Finding the pressure that gives TiAl (P4/mmm) a target minimum optical phonon frequency

This section searches for the pressure at which TiAl (P4/mmm) has a minimum optical phonon frequency of 286.61 cm⁻¹, within 2.00 cm⁻¹. The runs use PBEsol in Quantum ESPRESSO 7.5. Results are available for 0, 5, 10, 15 and 20 GPa, and nowhere in between.

First, at 0 GPa: 271.44 cm⁻¹. A first run at the edge of the range gave a value that was too low. Because settings remain on one side only, 10 GPa is tried next. It gives 299.04 cm⁻¹. Drawing a straight line through the last two results puts the target near 5.5 GPa. The closest setting on offer, 5 GPa, gives 286.07 cm⁻¹. Since this lies within the tolerance of the target, no further runs are needed.